## Searching crystals of space group P3m1 for a given basal-plane phonon-limited electron mobility at 300 K

The aim is to find, among 9 crystals of space group P3m1, a crystal with a basal-plane phonon-limited electron mobility at 300 K of 278.93 cm²/(V s) within 20.00 cm²/(V s). Candidates are calculated one after another with PBEsol in Quantum ESPRESSO. Mobilities combine HSE06 bands (VASP) with GGA electron–phonon couplings (Quantum ESPRESSO).

Below, the band gap of each candidate is given as found in earlier calculations.

<table>
<tr><th>candidate</th><th>band gap (eV)</th></tr>
<tr><td>B3BiAs2</td><td>0.2</td></tr>
<tr><td>SrGaGeH</td><td>0.4</td></tr>
<tr><td>Al2AsP</td><td>1.6</td></tr>
<tr><td>Sc2AlN3</td><td>2.6</td></tr>
<tr><td>MgBeSe2</td><td>2.6</td></tr>
<tr><td>Al2GaN3</td><td>2.9</td></tr>
<tr><td>GaBPN</td><td>0.4</td></tr>
<tr><td>Al3AsP2</td><td>1.2</td></tr>
<tr><td>In3AsP2</td><td>0.2</td></tr>
</table>

Among crystals of space group P3m1, a larger band gap mostly goes with a lower basal-plane phonon-limited electron mobility at 300 K, according to earlier results. The search uses this to choose the next candidate.

The first candidate is Al3AsP2, and its basal-plane phonon-limited electron mobility at 300 K comes out as 500.38 cm²/(V s).

Since the value is too high, we turn to Al2AsP, with a larger band gap of 1.6 eV. The result is 269.63 cm²/(V s).

This crystal meets the target within the tolerance, which ends the search after two runs.